To find the share of Ba replaced by Sr at which BaSi2 (P4_332) has a Debye temperature of 335 K (within 2 K), calculations were run with PBE using the unnamed code. The settings covered by the runs are 0, 25, 50, 75 and 100 %. No other settings can be checked with this data.

A first run is made at 25 %. It gives 328 K. This is too low. With one run it is not yet clear which way to go, so a second run is made at 75 %. It gives 344 K. Drawing a straight line through the last two results puts the target near 47 %. The closest setting that can be used is 50 %, and it gives 335 K. Since this falls within the tolerance, the search is complete.